We sought the shear strain between [100] and [010] at which the mean nearest-neighbour distance of Cr3Fe3Ge2 (Amm2) reaches 2.4808 Å, within 0.0009 Å, using PET-OMat-S calculations in UPET 0.3.1. Runs are available at 0, +1.5, +3 and +4.5 % and at no other settings.

We began at +1.5 %, which yields 2.4863 Å.

Since the first value is above the target and its dependence on the setting is not yet known, a second run at +3 % was made. The result is 2.4802 Å.

This meets the target within the tolerance, and the search is therefore complete.

Interpolation between the calculated points suggests that exactly 2.4808 Å corresponds to approximately +2.85 %.